Calculations with r2SCAN in the unnamed code are made one candidate at a time, to find which of 11 films with (100) faces has a net spin moment per atom of 0.87 μB, within 0.07 μB. For every candidate, the mean nearest-neighbour distance is known from previous calculations:

| candidate | crystal structure | film | mean nearest-neighbour distance (Å) |
|---|---|---|---|
| Mg4NiO5(100) | C2/m | 12.8 Å | 2.01 |
| FeCo(100) | – | 8 Å, Fe at the surface | 2.39 |
| SmClO(100) | P4/nmm | 3.9 Å | 2.42 |
| BaY2NiO5(100) | Immm | 3.7 Å | 2.17 |
| CaRuO3(100) | Pnma | 5.5 Å | 1.97 |
| Zr3MnCo2B3C3(100) | – | 10 Å, Mn at the surface | 1.81 |
| Zr3FeCo2B3C3(100) | – | 10 Å, Fe at the surface | 1.81 |
| VNi4Si2Ge(100) | – | 9 Å, V at the surface | 2.32 |
| Fe2Co3Pt(100) | – | 8 Å, Pt at the surface | 2.43 |
| Sr2Fe2Se2OF2(100) | I4/mmm | 4.0 Å | 2.31 |
| MnGa2Ni4W(100) | – | 8 Å, W at the surface | 2.48 |

Previous results offer a hint for films with (100) faces: where the mean nearest-neighbour distance is larger, the net spin moment per atom is mostly larger too.

The search starts with Mg4NiO5(100), which gives 0.20 μB. Since the value is below the target, BaY2NiO5(100) follows, its mean nearest-neighbour distance of 2.17 Å being larger. It returns 0.22 μB. Below the target, then. Next in line is FeCo(100), chosen for its larger mean nearest-neighbour distance of 2.39 Å, and it gives 2.43 μB. Going by a straight line through the last two results, the target should sit at a mean nearest-neighbour distance of about 2.23 Å. Next comes Sr2Fe2Se2OF2(100) (2.31 Å), giving 0.89 μB. Done: Sr2Fe2Se2OF2(100) gives 0.89 μB, which meets the target after four runs.